### The volume per atom across crystals that contain lead and how to locate a target value

The task is to find, among 14 crystals that contain lead, one whose volume per atom is 13.503 Å³ to within 0.900 Å³. Each candidate is calculated in turn with PET-MAD-S 1.6 in UPET.

For every candidate we already know the mean atomic mass, as the following table shows.

| candidate | structure | mean atomic mass (u) |
|---|---|---|
| Si5Sn3Pb6 | R3m | 124.3 |
| CdHgPb3Se5 | Imm2 | 132.9 |
| Pb2SeS | P2/m | 131.4 |
| PbF2 | Pnma | 81.7 |
| HgPbSeS | P3m1 | 129.7 |
| InPb | R-3m | 161.0 |
| Pb2Bi2Te5 | Cm | 163.4 |
| AlPb3 | Cu3Au type | 162.1 |
| Sr6SnPbO2 | P4/mmm | 88.4 |
| Mg2PbSe3 | P-3m1 | 82.1 |
| ZnCdPb2As4 | I-4 | 111.5 |
| Li2PbSbP | P4mm | 74.8 |
| WPbO5 | Pc | 67.3 |
| ZrTiPb2O6 | I4mm | 64.9 |

The search is guided by a trend seen in earlier results for crystals that contain lead, where a higher mean atomic mass mostly goes with a larger volume per atom.

1. The first candidate is PbF2, and its volume per atom comes out as 16.087 Å³.
2. Since we are above the target, we move to a lower mean atomic mass. The candidate is WPbO5 (67.3 u), and it gives 13.752 Å³.

That is within the tolerance, so this crystal is the one we wanted.